Which of 9 crystals of four elements has a formation energy of -1.83 eV/atom within 0.10 eV/atom? The formation energy is calculated with PBE in GPAW 26.7.0, one candidate at a time. The mean nearest-neighbour distance of each candidate, known from earlier calculations, is listed below.

```
candidate	mean nearest-neighbour distance (Å)
BaSrTi2O6 (Pm)	2.0628
CuAu3Sn2Sb2 (P2)	2.7751
KScTi2O6 (I-42m)	2.0608
Ta3NbSiC3 (Immm)	2.2524
CaSc2CO2 (I4/mmm)	2.2355
TiSnPb2O6 (P4mm)	2.0638
Mg2ZnGeO4 (P2/m)	2.1586
HfTiPb2Se6 (Pmm2)	2.5768
TiNbAl2Ru4 (P4/mmm)	2.6536
```

Earlier results for crystals of four elements show that those with a larger mean nearest-neighbour distance mostly have a higher formation energy, which guides the choice. First, CuAu3Sn2Sb2 is calculated, giving -0.09 eV/atom. This is too high, so a crystal with a smaller mean nearest-neighbour distance follows: Ta3NbSiC3 (2.2524 Å), which gives -0.20 eV/atom. Being too high, the result calls for a smaller mean nearest-neighbour distance. KScTi2O6, with 2.0608 Å, gives -2.84 eV/atom. A linear estimate from the last two results places the target at a mean nearest-neighbour distance of about 2.1341 Å. The closest remaining candidate is Mg2ZnGeO4, at 2.1586 Å, which gives -1.75 eV/atom. This result is within tolerance of the target, so this is the crystal sought.